Calculations with HSE06@PBE in GPAW 26.7.0 are used to identify which of 12 crystals with the cubic perovskite structure reaches a minimum direct gap of 5.42 eV, within 0.20 eV, by taking the candidates one at a time. It should be kept in mind that the geometries come from a prior relaxation with r2SCAN. Below, the candidates are listed together with their mean atomic mass, which is already known.

| candidate | mean atomic mass (u) |
|---|---|
| CsCaCl3 | 55.9 |
| LiNbO3 | 29.6 |
| CsGeCl3 | 62.4 |
| CsHgF3 | 78.1 |
| CsSnI3 | 126.5 |
| CsCaBr3 | 82.5 |
| CsCaF3 | 46.0 |
| KNbO3 | 36.0 |
| HfGeO3 | 59.8 |
| BaSnO3 | 60.8 |
| YBO3 | 29.5 |
| TlGeI3 | 131.5 |

In earlier results for crystals with the cubic perovskite structure, a higher mean atomic mass has mostly been accompanied by a smaller minimum direct gap. We use this trend to decide which of the candidates to examine. Our first calculation is for CsHgF3, and it returns a minimum direct gap of 4.97 eV. That result is too low, so a crystal with a lower mean atomic mass comes next: CsGeCl3, whose mean atomic mass is 62.4 u. It gives 1.39 eV. With CsGeCl3, the value moved away from the target rather than toward it. This shows that the mean atomic mass is not the only factor, and the search goes on. Because the last value is too low, the next candidate should have a lower mean atomic mass. YBO3, at 29.5 u, is chosen and yields 5.34 eV. This crystal is therefore the one the search was looking for.